Which of these 11 crystals that contain vanadium reaches a shear modulus of 218.1 GPa, to within 6.0 GPa? To find out, we run PBEsol calculations in the unnamed code, one crystal after another. Earlier calculations give the formation energy of all candidates, collected in the following table.

```
candidate          formation energy (eV/atom)
Ta3VC4 (Pm-3m)                          -0.61
VW3N4 (P-6m2)                           -0.59
Zr2VN3 (I4/mmm)                         -1.58
Nb2V3Mo (R-3m)                          -0.08
VPd2 (Immm)                             -0.31
Ti2VWSi4 (Pmm2)                         -0.42
VMo7 (P4/mmm)                           -0.06
Ta2VCN2 (Pm)                            -0.88
V3Mo2 (R-3m)                            -0.12
Ti2VSi4Ge2 (C222)                       -0.55
V2AlFe3 (P4/mmm)                        -0.35
```

Previous results for crystals that contain vanadium show shear modulus mostly decreasing as formation energy increases, so the candidates are chosen with that in mind.

We start with VW3N4, which gives 210.6 GPa. Too low, so we pick a candidate with a lower formation energy. Ta3VC4 has -0.61 eV/atom and gives 219.3 GPa. The calculation for Ta3VC4 gives 219.3 GPa, so the target is met. In all, two runs were needed.